**Picking from crystals that contain chlorine by maximum zone-centre phonon frequency without LO shift**

Which of these 16 crystals that contain chlorine reaches a maximum zone-centre phonon frequency without LO shift of 168.48 cm⁻¹ within 10.00 cm⁻¹? Running them in turn with PET-MAD-S 1.6 in UPET.

Known from earlier runs: the mean nearest-neighbour distance of each candidate. See the table.

```
candidate    structure  mean nearest-neighbour distance (Å)
LiCl          wurtzite                                2.370
LiGaPdCl6        P-31c                                2.411
Na2PbClF6        Fm-3m                                2.388
BaSrCl4         P4/mmm                                3.072
Rb3BrCl2         P-6m2                                3.334
Na2AuBr2Cl        P3m1                                2.865
CaSnNCl            R3m                                2.482
Cs4ZnCl6         Im-3m                                2.854
CsRbLiInCl6      F-43m                                2.754
Ag3SCl              R3                                2.544
LiAgCl2         P4/mmm                                2.712
PdPtCl8           Imm2                                2.305
La2AsClF2         P4mm                                2.696
Cs2NaCl3         P-3m1                                3.193
CsAu2Cl3          Cmcm                                2.681
Cs3Ag2Cl5       P4/mmm                                3.262
```

Among crystals that contain chlorine, earlier results link a larger mean nearest-neighbour distance to a lower maximum zone-centre phonon frequency without LO shift in most cases. The choice follows this.

Run 1 is LiGaPdCl6. Its maximum zone-centre phonon frequency without LO shift comes out at 292.64 cm⁻¹.

Too high. Next comes Cs4ZnCl6, whose mean nearest-neighbour distance is larger at 2.854 Å. Its result is 212.47 cm⁻¹.

Linear estimate for mean nearest-neighbour distance: 3.097 Å. BaSrCl4 is closest among those left, with 3.072 Å. Value 205.61 cm⁻¹.

The value is too high. With a larger mean nearest-neighbour distance of 3.262 Å, Cs3Ag2Cl5 is next and gives 209.99 cm⁻¹.

Wrong direction with Cs3Ag2Cl5, despite its mean nearest-neighbour distance. Keep searching. Over target, so larger mean nearest-neighbour distance next. Candidate Rb3BrCl2, mean nearest-neighbour distance 3.334 Å. Result: 161.87 cm⁻¹.

This is the one. We stop here.